The aim is to find, among 11 crystals that contain aluminium, one whose maximum zone-centre phonon frequency without LO shift equals 617.40 cm⁻¹ within 20.00 cm⁻¹. Candidates are calculated one at a time with SevenNet-l3i5, using SevenNet 0.13.0. Earlier calculations provide the mean nearest-neighbour distance of each candidate, listed as follows.

```json
[
  {"candidate": "Al2GaAsN4 (P-42m)", "mean nearest-neighbour distance (Å)": 1.9509},
  {"candidate": "Al2Co9Ge (P-3m1)", "mean nearest-neighbour distance (Å)": 2.5185},
  {"candidate": "Al5NiCu (Cm)", "mean nearest-neighbour distance (Å)": 2.5346},
  {"candidate": "YScAl2O6 (P2_1/c)", "mean nearest-neighbour distance (Å)": 1.8489},
  {"candidate": "YScAl2O6 (R32)", "mean nearest-neighbour distance (Å)": 1.9508},
  {"candidate": "Al4CuRu (P2_1/m)", "mean nearest-neighbour distance (Å)": 2.5236},
  {"candidate": "Al2CuAgO4 (P-6m2)", "mean nearest-neighbour distance (Å)": 1.9314},
  {"candidate": "LiAl4Cu3O8 (C2)", "mean nearest-neighbour distance (Å)": 1.8162},
  {"candidate": "ScAl2GaN4 (P-42m)", "mean nearest-neighbour distance (Å)": 1.9506},
  {"candidate": "Al3AsP2 (P3m1)", "mean nearest-neighbour distance (Å)": 2.3910},
  {"candidate": "Al2CO (R3m)", "mean nearest-neighbour distance (Å)": 1.9269}
]
```

The choice of candidates follows a trend from earlier results for crystals that contain aluminium: a larger mean nearest-neighbour distance mostly comes with a lower maximum zone-centre phonon frequency without LO shift. The first candidate is Al2CO, with a calculated maximum zone-centre phonon frequency without LO shift of 771.88 cm⁻¹. Being above the target, the result calls for a larger mean nearest-neighbour distance. The next candidate, Al2GaAsN4 at 1.9509 Å, gives 629.17 cm⁻¹. This crystal meets the target, and no further candidates are examined.